### Crystals that contain germanium screened by minimum direct gap

One candidate at a time, HSE06@PBE calculations in GPAW give the minimum direct gap of 10 crystals that contain germanium until one reaches 5.58 eV, within 0.20 eV. These calculations used structures already relaxed with PBE.

The mean atomic mass is already known for every candidate:

```json
[
  {"candidate": "GeSe2 (Fdd2)", "mean atomic mass (u)": 76.86},
  {"candidate": "Si3Ge (P3)", "mean atomic mass (u)": 39.22},
  {"candidate": "HfGe3F10 (Pmmm)", "mean atomic mass (u)": 41.88},
  {"candidate": "Si3GeO8 (C2/m)", "mean atomic mass (u)": 23.74},
  {"candidate": "Si4Ge (Cm)", "mean atomic mass (u)": 36.99},
  {"candidate": "ZrSiGe2O8 (P3)", "mean atomic mass (u)": 32.71},
  {"candidate": "In2Ge2O7 (Fd-3m)", "mean atomic mass (u)": 44.26},
  {"candidate": "Zn2SiGeN4 (P2_1)", "mean atomic mass (u)": 35.94},
  {"candidate": "GeSn2Te3 (P-3m1)", "mean atomic mass (u)": 115.47},
  {"candidate": "ZrGe3O8 (C222)", "mean atomic mass (u)": 36.43}
]
```

Earlier results for crystals that contain germanium show that a higher mean atomic mass mostly goes with a smaller minimum direct gap. This guides the choice. A first run on ZrGe3O8 returns a minimum direct gap of 3.94 eV. To bring the value up, the next candidate has a lower mean atomic mass: Si3GeO8 (23.74 u). It returns 5.54 eV. The search ends here, after two runs. This crystal is the one sought.